The Fermi velocity of FeTe (NiAs type) should come to 2.743 ×10⁵ m/s, within 0.005 ×10⁵ m/s. The question is which strain along [0001] under uniaxial stress achieves this, and LDA calculations in CP2K settle it. The calculations could be run only at -1, -0.5, 0, +0.5 and +1 %.

At 0 %, the first calculation yields 2.771 ×10⁵ m/s. The result lies above the target. A second run, at −0.5 %, is needed to find the direction. It yields 2.798 ×10⁵ m/s. A linear estimate from the last two runs puts the target near +0.52 %. We run at +0.5 %, the nearest setting. The result is 2.743 ×10⁵ m/s. The value falls within the tolerance. With three runs, the search is complete.

For reference, the following table collects each run from the text in its original order.

| strain (%) | mean Fermi velocity (×10⁵ m/s) |
|---|---|
| 0 | 2.771 |
| −0.5 | 2.798 |
| 0.5 | 2.743 |